At which pressure does the lattice parameter c of Cu7Rh (P-6m2) reach 7.3344 Å, within 0.0100 Å? This is answered with MACE-MPA-0 calculations in MACE 0.3.16. Runs are available only at 0, 2.5, 5, 7.5 and 10 GPa.

The search begins at 0 GPa, with a result of 7.3961 Å.

The value is too high. Since pressure usually shortens the lattice parameters, the next setting is 2.5 GPa, which gives 7.3380 Å.

This is within tolerance. The search ends.